### Finding a crystal with a chosen Young's modulus among crystals of space group P6_3/mmc that contain nitrogen

Question: which of 9 crystals of space group P6_3/mmc that contain nitrogen has a Young's modulus of 231.65 GPa, within 10.00 GPa? The Young's modulus is calculated one candidate at a time with r2SCAN in the unnamed plane-wave code.

The table lists the mean nearest-neighbour distance of each candidate, taken from earlier calculations.

| candidate | mean nearest-neighbour distance (Å) |
|---|---|
| YN | 2.32 |
| SrCuN | 2.37 |
| Hf2SN2 | 2.25 |
| ScN | 2.14 |
| ZnWN2 | 2.14 |
| Zr2RuN | 2.41 |
| CdWN2 | 2.20 |
| MgWN2 | 2.13 |
| TiMoN2 | 2.15 |

In earlier results for crystals of space group P6_3/mmc that contain nitrogen, mean nearest-neighbour distance and Young's modulus mostly move in opposite directions: a larger mean nearest-neighbour distance goes with a lower Young's modulus. The next candidate is chosen on that basis. Hf2SN2 is calculated first and gives 206.08 GPa. Too low, so a crystal with a smaller mean nearest-neighbour distance is next: CdWN2 (mean nearest-neighbour distance 2.20 Å). It gives 232.50 GPa. This crystal is the one that was looked for, and the search ends.